Calculations with PET-OMAD-S in UPET were used to find the biaxial strain in the (001) plane at which the density of ZrHfN2 (C2/m) is 10.713 g/cm³, within 0.010 g/cm³. There are no runs outside -1, -0.5, 0, +0.5 and +1 %, so intermediate settings cannot be checked.

A first run at -1 % yields 10.796 g/cm³. Current result: too high. Stretching a crystal usually lowers its density, so the correction points one way, and -0.5 % is the next run. It gives 10.735 g/cm³. Not far enough yet, so further along at 0 %. Result: 10.675 g/cm³. No setting hits the target. -0.5 % and 0 % are neighbours and bracket 10.713 g/cm³, but neither result is within the tolerance. The closest is -0.5 %, at 10.735 g/cm³. Linear interpolation between the two puts the target at about -0.32 %.